We set out to find which of 12 crystals that contain scandium has an effective hole mass of 0.9 mₑ, within 0.1 mₑ, calculating the effective hole mass with r2SCAN in VASP for one candidate at a time. All calculations start from structures that had previously been relaxed with PBEsol. The table below lists the band gap of the candidates, taken from calculations carried out earlier.

```
candidate	band gap (eV)
Sc3BN4 (Pm)	0.963
ScAlGa2S6 (R3)	1.896
Sc2GaInO6 (R3)	3.994
ScFeSb2O6 (R3m)	1.835
Sc2AlN3 (Cm)	1.736
YScGaN3 (Imm2)	1.389
YScAl2O6 (P2_1/c)	3.975
YSc6InN8 (C2/m)	0.769
ScAl2GaN4 (P4mm)	1.165
YScN2 (P4/mmm)	0.393
Sc2SnPbO6 (R32)	1.313
Sc2AlGaN4 (Imm2)	1.168
```

Within crystals that contain scandium, earlier results show the band gap and the effective hole mass rising together for the most part, with a larger band gap mostly meaning a larger effective hole mass, and this informed the order of the search.

Our starting point was ScAl2GaN4, for which the calculation gave 0.4 mₑ.

Since the value lay below the target, the next candidate was ScAlGa2S6, which has a larger band gap of 1.896 eV, and its calculation returned 0.9 mₑ.

This is the crystal that was sought, so the search ended here after two runs.